## Search among films with (10-10) faces for a target ionisation energy

Our aim was to identify, among 10 films with (10-10) faces, a crystal with an ionisation energy of 5.115 eV to within 0.050 eV. Each candidate's ionisation energy was calculated in turn with PBE in Quantum ESPRESSO. Structural relaxation had already been carried out with PBEsol before these values were calculated. Earlier calculations have already given the band gap for every candidate, and these values are collected in the following table.

| candidate | crystal structure | film | band gap (eV) |
|---|---|---|---|
| SiC(10-10) | wurtzite | 10.7 Å, H-capped | 2.7 |
| CdSe(10-10) | wurtzite | 7.5 Å | 1.3 |
| Li3P(10-10) | P6_3/mmc | 14.6 Å | 0.4 |
| InN(10-10) | wurtzite | 12.3 Å | 0.3 |
| LiSbTe2(10-10) | P-3m1 | 14.8 Å | 0.8 |
| SiGe(10-10) | wurtzite | 16.9 Å, H-capped | 0.6 |
| GaP(10-10) | – | 10 Å, P at the surface | 1.4 |
| SiO2(10-10) | – | 7 Å, O at the surface | 2.2 |
| BP(10-10) | wurtzite | 5.5 Å | 0.9 |
| Al2InN3(10-10) | – | 8 Å, In at the surface | 0.5 |

Since earlier work on films with (10-10) faces found that a larger band gap usually accompanies a higher ionisation energy, the candidates were chosen with this in mind. Our starting point was CdSe(10-10), for which the calculation gave 5.638 eV. The result was too high. We therefore chose a candidate with a smaller band gap, BP(10-10) with 0.9 eV, and obtained 5.436 eV. The last two results, joined by a straight line, suggest a band gap of about 0.3 eV. The nearest remaining candidate is InN(10-10) (0.3 eV), for which we found 5.135 eV. This is the crystal that was sought, so the search ended here after three runs.